A chosen lattice parameter b sought among crystals of space group P2/m

Which of 11 crystals of space group P2/m has a lattice parameter b of 3.608 Å within 0.020 Å? Lattice parameter b is calculated one candidate at a time with PBE+D3(BJ) in VASP 6.6.1. Already known mean atomic mass per candidate:

| candidate | mean atomic mass (u) |
|---|---|
| CaCdH4O4 | 22 |
| ZrTiSe4 | 76 |
| NbPtTe4 | 133 |
| VPt3Se8 | 106 |
| HfTiTe2Se2 | 107 |
| VPt3S8 | 74 |
| TaBiTe4 | 150 |
| HfVS4 | 60 |
| VPt3Te8 | 138 |
| TiSnSe4 | 80 |
| NbSnSe4 | 88 |

The search is guided by earlier results for crystals of space group P2/m: where the mean atomic mass is higher, the lattice parameter b is mostly larger as well.

First candidate: TaBiTe4, 3.915 Å. The value is above the target, so the next candidate has a lower mean atomic mass. This is TiSnSe4 (80 u), which gives 3.641 Å. A straight line through the last two results puts the target at a mean atomic mass of about 72 u. Nearest among those left is VPt3S8 (74 u), giving 3.503 Å. Below the target, so a higher mean atomic mass is tried next. ZrTiSe4, at 76 u, gives 3.613 Å. Match found after four runs: this crystal meets 3.608 Å within tolerance.